Finding the thickness of a film with (0001) faces that gives GeO2 (P3_121) the wanted mean nearest-neighbour distance

At which thickness of a film with (0001) faces does the mean nearest-neighbour distance of GeO2 (P3_121) reach 1.701 Å, within 0.002 Å? I ran PET-OMAD-S calculations in UPET to find out. The settings we could run are 5.7, 9.5, 13.3 and 17.1 Å. Nothing in between was computed.

Starting point 13.3 Å, result 1.745 Å. The value is above the target, but one run says nothing about the slope. A second run at 9.5 Å gives 1.743 Å. The last step went the right way but not far enough, so next is 5.7 Å, further on. It gives 1.701 Å. That is within the tolerance, so the search stops here.

For reference, these are all the runs from this search, in the order they were carried out.

```
thickness (Å),mean nearest-neighbour distance (Å)
13.3,1.745
9.5,1.743
5.7,1.701
```